**Minimum direct gap of PtSn2Se4S2 (single layer) as a function of biaxial strain in its plane**

The target is a minimum direct gap of 2.019 eV for PtSn2Se4S2 (single layer), to within 0.006 eV. The setting varied is biaxial strain in its plane, and each run uses HSE06@PBE in GPAW. Structural relaxation preceded these calculations and was done with PBEsol. Of all possible settings, only 0, +0.8, +1.6 and +3.2 % are covered by calculations.

The first run, at 0 %, gives 1.898 eV. Too low a value at the very first setting, which lies at one end of the range, leaves settings on one side only. Of these, +1.6 % is tried next and gives 1.970 eV. A straight line through the last two runs reaches the target at about +2.69 %. The nearest available setting is +3.2 %, which gives 2.022 eV. With that, the result lies within the tolerance, and the search stops after three runs.